For GaCuO2 (R3m), the pressure that gives a mean nearest-neighbour distance of 1.9009 Å, within 0.0010 Å, is sought here with SevenNet-l3i5 in SevenNet. Calculations can be carried out only at the following settings: 0, 1.5, 3 and 6 GPa.

The first run, at 0 GPa, gives 1.9123 Å. At this stage the value is too high. Given that pressure usually brings the atoms closer together, 3 GPa is the setting to try next, and it gives 1.9010 Å. Here the result falls within the tolerance, which concludes the search.